Which of 11 point defects in crystals that contain hafnium had a change in volume per atom of -0.87 %, within 0.20 %? To find out, we calculated the change in volume per atom of one candidate at a time, using PBE+D3(BJ) in VASP. We began by looking up the distance to the site's neighbours of each candidate, which earlier calculations had already provided. These values are collected here.

```json
[
  {"candidate": "HfPtTeSe3", "crystal structure": "P3m1", "defect": "Ti-doped, cell of 24 atoms", "mean distance to neighbours (Å)": 2.619},
  {"candidate": "HfSn2SeS5", "crystal structure": "P3m1", "defect": "P-doped, cell of 36 atoms", "mean distance to neighbours (Å)": 2.616},
  {"candidate": "Zr2HfSe6", "crystal structure": "P-3m1", "defect": "25% Nb", "mean distance to neighbours (Å)": 2.643},
  {"candidate": "HfPt2Te3Se3", "crystal structure": "P3m1", "defect": "La-doped, cell of 36 atoms", "mean distance to neighbours (Å)": 3.047},
  {"candidate": "HfSnSe4", "crystal structure": "P-3m1", "defect": "Cl-doped, cell of 24 atoms", "mean distance to neighbours (Å)": 2.680},
  {"candidate": "HfTiSe2S2", "crystal structure": "P-3m1", "defect": "12.5% Br", "mean distance to neighbours (Å)": 2.696},
  {"candidate": "HfTiSe4", "crystal structure": "P-3m1", "defect": "S-doped, cell of 24 atoms", "mean distance to neighbours (Å)": 2.433},
  {"candidate": "HfSnSe2S2", "crystal structure": "P3m1", "defect": "25% Sb", "mean distance to neighbours (Å)": 3.035},
  {"candidate": "ZrHfTi2S8", "crystal structure": "P2/m", "defect": "12.5% As", "mean distance to neighbours (Å)": 2.671},
  {"candidate": "Hf5Te4Se6", "crystal structure": "P3m1", "defect": "20% In", "mean distance to neighbours (Å)": 2.928},
  {"candidate": "HfTi4Se10", "crystal structure": "P-3m1", "defect": "Sb-doped, cell of 45 atoms", "mean distance to neighbours (Å)": 2.730}
]
```

From earlier results we knew that, for point defects in crystals that contain hafnium, the change in volume per atom mostly rose with the distance to the site's neighbours. So when we needed a larger change in volume per atom, we looked at candidates with a larger distance to the site's neighbours.

Our first calculation was for Zr2HfSe6 with 25% Nb, which gave -2.52 %. The result was below the target. We therefore picked Sb-doped HfTi4Se10, with a larger distance to the site's neighbours of 2.730 Å, and got 2.19 %. Using a linear estimate from the last two results, we expected the target at a distance to the site's neighbours of about 2.673 Å. Among the remaining candidates, ZrHfTi2S8 with 12.5% As was nearest, at 2.671 Å. It gave -1.33 %. A straight line through the last two results put the target at a distance to the site's neighbours of about 2.679 Å. Of the candidates left, Cl-doped HfSnSe4 came nearest (2.680 Å), and it gave -0.86 %. Its result fell within the tolerance of the target, and we ended the search after four runs.